## Selecting from hafnium vacancies in crystals that contain carbon by defect formation energy

The search covers 13 hafnium vacancies in crystals that contain carbon, with a defect formation energy of 8.513 eV, within 0.200 eV, as the aim. One candidate at a time is calculated with r2SCAN in the unnamed code.

Earlier calculations give the maximum shift of a host atom of each candidate, as listed in the table below.

| candidate | crystal structure | defect | max. shift of a host atom (Å) |
|---|---|---|---|
| Hf6C5 | C2/m | Hf vacancy (site 2 of 2), cell of 32 atoms | 0.142 |
| ZrHf2TiC2N2 | P4/mmm | Hf vacancy, cell of 31 atoms | 0.157 |
| HfTa2C3 | Immm | Hf vacancy, cell of 29 atoms | 0.119 |
| Hf4CN2 | I4/mmm | Hf vacancy (5-fold site), cell of 34 atoms | 0.135 |
| Hf5C3N2 | R-3m | Hf vacancy (next to 6 N), cell of 29 atoms | 0.166 |
| Hf3NbC4 | R-3m | Hf vacancy (site 2 of 2), cell of 31 atoms | 0.097 |
| HfNbCN | R3m | Hf vacancy, cell of 27 atoms | 0.178 |
| Zr2Hf4C3N3 | Cm | Hf vacancy (next to 3 C and 3 N), cell of 23 atoms | 0.140 |
| HfTi2CN2 | Imm2 | Hf vacancy, cell of 29 atoms | 0.149 |
| ZrHf4C5 | C2/m | Hf vacancy (site 2 of 2), cell of 29 atoms | 0.140 |
| HfTa2NbC4 | C2/m | Hf vacancy, cell of 31 atoms | 0.127 |
| HfTaNbC3 | Imm2 | Hf vacancy, cell of 29 atoms | 0.127 |
| ZrHf2CN2 | P3m1 | Hf vacancy (next to 3 C and 3 N), cell of 23 atoms | 0.127 |

Since earlier results for hafnium vacancies in crystals that contain carbon mostly pair a larger maximum shift of a host atom with a lower defect formation energy, the search is steered accordingly. Starting with the Hf vacancy in HfTa2NbC4, the result is 5.236 eV. The result is too low, which points to a smaller maximum shift of a host atom. The next candidate is therefore the Hf vacancy in Hf3NbC4, with a maximum shift of a host atom of 0.097 Å, and it gives 9.211 eV. Since the result is too high, the Hf vacancy in HfTa2C3 is taken next, with its larger maximum shift of a host atom of 0.119 Å. It gives 5.340 eV. The results so far, together with the rule that guided the search, place the maximum shift of a host atom of the wanted crystal between 0.097 Å and 0.119 Å, yet no untried candidate falls in that interval. The closest result, 9.211 eV, belongs to the Hf vacancy in Hf3NbC4, and the search ends here after three runs.